## Which biaxial strain in the (0001) plane brings the density of TiPBr (P3m1) to its target value

Using PBE+D3(BJ) in GPAW 26.7.0, we searched for the biaxial strain in the (0001) plane that brings the density of TiPBr (P3m1) to 4.31 g/cm³, with a tolerance of 0.01 g/cm³. The calculations could only be carried out at -1.5, -1, -0.5 and 0 %, so the answer has to be read from these settings.

Our starting point was 0 %, where the calculation gave 4.23 g/cm³. Since stretching a crystal usually lowers its density, and the value found so far was too low, the search shifted to −1 %, where the result was 4.31 g/cm³. The result matches the target of 4.31 g/cm³ within the tolerance, and with two runs made the search was finished.